For MoS2 (P6_3/mmc), we want a minimum optical phonon frequency of 43 cm⁻¹ (within 1 cm⁻¹) and ask which pressure gives it. Calculations with LDA in CP2K 2026.2 were used to find out. The runs were limited to 0, 1.5, 3 and 4.5 GPa, so no other settings were available to us.

At 3 GPa, the result is 47 cm⁻¹. This is higher than we want, and we need a second point to see which way to go. At 4.5 GPa we get 51 cm⁻¹. From a straight line through the last two runs we expect the target at about 1.5 GPa. The nearest setting is 1.5 GPa, giving 43 cm⁻¹. This is close enough to 43 cm⁻¹, and we are done after three runs.